Screening films that contain indium by surface energy

Goal of this workflow: among 16 films that contain indium, find one whose surface energy is within 0.030 J/m² of 0.519 J/m². The candidates are calculated one at a time in the chgnet package at the CHGNet 0.3.0 level. From earlier calculations, the mean nearest-neighbour distance of every candidate is already known:

\begin{tabular}{lrrr}
\hline
candidate & crystal structure & film & mean nearest-neighbour distance (Å) \\
\hline
Sc4AlInN6(010) & C2/m & 9.4 Å & 2.100 \\
InN(001) & rock salt & 11.6 Å & 2.276 \\
AlGaIn2N4(11-20) & P3m1 & 5.1 Å & 1.936 \\
InP(110) & zinc blende & 8.4 Å & 2.508 \\
AlInSbN(11-20) & P3m1 & 3.9 Å & 2.082 \\
In3AsP2(100) & Imm2 & 4.2 Å & 2.500 \\
GaIn4As5(100) & Imm2 & 8.6 Å & 2.560 \\
In2SbAs(11-20) & R3m & 6.7 Å & 2.675 \\
AlIn3N4(11-20) & P3m1 & 6.9 Å & 2.027 \\
Al2In2P3N(11-20) & P3m1 & 5.8 Å & 2.277 \\
In2O3(0001) & R-3c & 9.8 Å & 2.100 \\
GaIn3P4(010) & Cm & 6.1 Å & 2.436 \\
Al2InSb3(11-20) & P3m1 & 9.0 Å & 2.669 \\
ScInN2(110) & P4/mmm & 6.8 Å & 2.221 \\
InCuO2(11-20) & R-3m & 8.4 Å & 1.908 \\
In3SbP2(010) & Imm2 & 12.9 Å & 2.590 \\
\hline
\end{tabular}

For films that contain indium, earlier calculations suggest that as mean nearest-neighbour distance rises, surface energy tends to fall. The choice of the next candidate follows this trend.

Our first calculation is for ScInN2(110), with a result of 0.328 J/m². Since we fell short, the next choice is AlInSbN(11-20), with a smaller mean nearest-neighbour distance of 2.082 Å. Its result is 0.256 J/m². This did not go as the rule of thumb suggested: AlInSbN(11-20) took us further from the target, so there is more to it than the mean nearest-neighbour distance. Since we fell short, the next choice is InCuO2(11-20), with a smaller mean nearest-neighbour distance of 1.908 Å. Its result is 0.505 J/m². The calculation for InCuO2(11-20) gives 0.505 J/m², so the target is met. In all, three runs were needed.